The question is which of 12 crystals of space group P4/mmm has a mean nearest-neighbour distance of 2.55 Å, within 0.02 Å. To answer it, the mean nearest-neighbour distance is calculated with WC in GPAW, one candidate after the other. The candidates and their known values of the mean atomic mass are given below.

```
candidate  mean atomic mass (u)
Ca2MgAsN                  38.68
NiPt                     126.89
HfSF2                     62.14
TiMoGe4                   72.39
HfTaGe2                  126.17
LiInO                     45.92
FePt                     125.46
Al2Rh                     52.29
ZrSF2                     40.32
TeSe                     103.29
CoAg                      83.40
TiSF2                     29.48
```

Earlier results for crystals of space group P4/mmm show that those with a higher mean atomic mass mostly have a larger mean nearest-neighbour distance. This guides the choice of candidates.

1. Calculating NiPt first gives a mean nearest-neighbour distance of 2.60 Å.
2. This is too high, so a crystal with a lower mean atomic mass is tried next: FePt, whose mean atomic mass is 125.46 u. It gives 2.67 Å.
3. The rule of thumb did not hold for FePt, whose result lies further from the target. The mean atomic mass alone does not decide the outcome, and the search continues. To bring the value down, the search moves to a lower mean atomic mass. With 83.40 u, CoAg is chosen, and it gives 2.65 Å.
4. Too high. A lower mean atomic mass should help, so TiMoGe4 (72.39 u) comes next and yields 2.71 Å.
5. The result for TiMoGe4 moved away from the target, against the rule of thumb, so the mean atomic mass does not account for everything. The search goes on. To bring the value down, the search moves to a lower mean atomic mass. With 52.29 u, Al2Rh is chosen, and it gives 2.54 Å.

With this result, the search has found its crystal after five runs.